Calculations with PBE+D3(BJ), performed in VASP, are used to determine the strain along [1-100] under uniaxial stress at which the minimum direct gap of WMoSe2S2 (P-3m1) equals 1.43 eV to within 0.01 eV. Within this study, a crystal can be evaluated at -1, -0.5, 0, +0.5 and +1 % only.

At 0 %, the initial calculation yields 1.38 eV.

The value is too low. Since one run alone does not indicate the direction, a further calculation is performed at -0.5 %. It yields 1.41 eV.

Drawing a straight line through the two most recent points, one expects the target at roughly -0.83 %. The run at -1 %, the nearest available setting, gives 1.43 eV.

This agrees with the target of 1.43 eV within the tolerance, and the search ends after three runs.